Among 10 films that contain oxygen, one with an electron affinity of 3.7 eV, within 0.1 eV, is sought. Candidates are calculated one at a time with optB88-vdW in CP2K 2026.2. These calculations use structures previously relaxed with PBEsol. The table lists the band gap of each candidate from earlier calculations.

| candidate | crystal structure | film | band gap (eV) |
|---|---|---|---|
| AlInO3(10-10) | P6_3/mmc | 5.6 Å | 1.55 |
| TiGeO4(001) | P2_1/c | 4.9 Å | 2.44 |
| MgCd3O4(010) | Amm2 | 13.0 Å | 0.55 |
| TaAlO4(001) | – | 10 Å, O at the surface | 3.08 |
| TaAlSeO3(001) | – | 10 Å, Se at the surface | 1.23 |
| Rh2O3(0001) | R-3c | 6.9 Å | 0.34 |
| ZrTiO4(100) | Pmn2_1 | 7.8 Å | 3.88 |
| LaYO3(11-20) | P3m1 | 3.8 Å | 2.76 |
| LiNbO3(11-20) | R3c | 5.1 Å | 3.61 |
| Li2CO3(001) | C2/c | 11.2 Å | 5.14 |

Among films that contain oxygen, a larger band gap mostly goes with lower values of electron affinity, according to earlier results. The search uses this.

The first result, for MgCd3O4(010), is 5.2 eV. This is above the target. A candidate with a larger band gap should help, and TiGeO4(001) has one, at 2.44 eV. Its result is 4.9 eV. The value is too high, so ZrTiO4(100) is tried next for its larger band gap of 3.88 eV. It gives 3.7 eV. The search therefore ends here with the crystal sought.